### MgZn2SeS2 (P3m1): mean nearest-neighbour distance as controlled by biaxial strain in the (0001) plane

The aim is to find the biaxial strain in the (0001) plane at which MgZn2SeS2 (P3m1) has a mean nearest-neighbour distance of 2.4279 Å (tolerance 0.0030 Å). Calculations were run with revPBE in GPAW. The available settings are limited to -3, -1.5, 0, +1.5 and +3 %.

Starting at +3 %, the value obtained is 2.4552 Å.

The current value is too high, and stretching a crystal usually moves its atoms apart. The search therefore continued with +1.5 %, which produced 2.4436 Å.

From a linear estimate the target should lie at roughly -0.5 %. The run is made at 0 %, the closest available setting, and returns 2.4270 Å.

This meets the target within the tolerance, and the search finished after three runs.